Which of 8 crystals of space group P-3m1 has a maximum instantaneous d-shell moment of 2.851 μB, within 0.090 μB? The maximum instantaneous d-shell moment is calculated with PBEsol+DMFT in w2dynamics, one candidate at a time. The geometries used here had been relaxed with r2SCAN+rVV10. The DMFT results are for the paramagnetic state at 600 K.

For each candidate, the maximum lasting d-shell moment from previous calculations is given in the table below.

```
candidate	max. lasting moment of a d shell (μB)
Ga2Fe2Te5	3.8
Ga2Fe2Se5	3.8
NiPtO4	0.2
Ga2Fe2O5	3.9
NbSnSe2S2	0.2
TiNbSe2S2	0.2
CoH2O2	2.9
Ga2Fe2S5	3.8
```

The choice of candidates follows a trend seen in earlier results for crystals of space group P-3m1, where a larger maximum lasting d-shell moment mostly goes with a larger maximum instantaneous d-shell moment. The search starts with Ga2Fe2Se5, which gives 3.833 μB. The value lies above the target, so CoH2O2, whose maximum lasting d-shell moment is smaller at 2.9 μB, is calculated next. It gives 2.897 μB. At 2.897 μB, the result for CoH2O2 meets the target. In total, two runs were made.